A value of the share of Se replaced by O is sought for which Sn3Se4S2 (single layer) has a lattice parameter b of 10.717 Å, within 0.070 Å. The lattice parameter b is calculated with r2SCAN+D3(BJ) using VASP. No settings other than 0, 25, 50, 75 and 100 % are available for runs.

Starting at 100 %, the calculation yields 9.914 Å. At the outermost setting used in the first run, the value came out too low, which leaves only the settings on one side. Of these, 50 % is taken next and gives 10.591 Å. Since the target was approached but not reached, the search is continued to 0 %, where 11.276 Å is obtained. As the target is enclosed by the runs at 0 % and 50 %, the intermediate setting 25 % is chosen. It gives 10.939 Å. The search ends without a suitable setting. The neighbouring settings 25 % and 50 % give results on either side of the target, 10.717 Å, and both lie outside the tolerance. The nearest result, 10.591 Å, belongs to 50 %. Linear interpolation places the target at about 41 %.